## How the biaxial strain in its plane can be chosen to give GeSe (single layer) a set film height

We now ask at which biaxial strain in its plane the film height of GeSe (single layer) reaches 2.65 Å, to within 0.01 Å, and we answer this with calculations using PET-OMAD-S in UPET. In answering this, we are restricted to the settings at which a run can be made, namely -1.5, 0, +1.5 and +3 %.

Our first run is made at 0 % and returns 2.62 Å. That lies below the target. With only one run we do not yet know which way to move, so we add a run at +1.5 %, which yields 2.59 Å. If we draw a straight line through the last two results, it meets the target at roughly -1.5 %. We therefore run at -1.5 %, the closest setting available, and obtain 2.65 Å. Since this is within the tolerance of the target, the search ends at this point.